Target: a strain normal to the plane of 1.7 % for AlCuAsCl (R3m), within 0.2 %. The setting to vary is the biaxial strain in the (0001) plane. All runs use PBEsol+U in VASP 6.6.1. Settings are fixed in advance. They are -2.4, -1.2, +1.2 and +2.4 %, and runs are possible at these only.

At -1.2 %, the first calculation gives 0.8 %. So far the result is too low. Since a crystal that is stretched in a plane usually gets thinner across it, the search moves to -2.4 %. That run gives 1.6 %. That is close enough to 1.7 %. No further runs are needed.